The objective was a formation energy of -0.77 eV/atom, within 0.10 eV/atom, from one of 15 crystals that contain hafnium. Candidates were calculated one after another in SevenNet 0.13.0 with SevenNet-0.

Previously calculated mean nearest-neighbour distances of the candidates are listed below.

```
candidate,structure,mean nearest-neighbour distance (Å)
HfO2,P4_2/nmc,2.0645
HfTi3O8,I-42m,1.9097
Ba2Hf2SO5,I4/mmm,2.3268
HfTi2Nb3N6,C2/m,2.1373
ZrHfRe2W2,Imm2,2.7929
ZrHf3O8,I-42m,2.0619
SrLiLaHf3O9,P3m1,2.1177
ZrHf2GeO8,I-42m,1.9559
Hf2InAgO6,I-42m,2.1515
HfCo2MoSi2,Pmc2_1,2.3956
Hf2TiC2O,I4/mmm,2.1996
KHf2BiO6,P4/mmm,2.2212
HfNb3O8,Pmmm,2.0577
HfGe3O8,Pmmm,1.9269
Hf2V,P-6m2,2.8287
```

Earlier results for crystals that contain hafnium showed that those with a larger mean nearest-neighbour distance mostly had a higher formation energy. This trend was used to choose the next candidate.

The search started with HfO2, which gave -3.53 eV/atom. To bring the value up, a larger mean nearest-neighbour distance was needed. Hf2V, at 2.8287 Å, was calculated and returned 0.24 eV/atom. With the result too high, the search moved to a smaller mean nearest-neighbour distance: ZrHfRe2W2 (2.7929 Å), which gave -0.32 eV/atom. Since the value exceeded the target, HfCo2MoSi2 was chosen for its smaller mean nearest-neighbour distance of 2.3956 Å. The result was -0.75 eV/atom. The result met the target of -0.77 eV/atom within the tolerance, so this was the crystal being sought.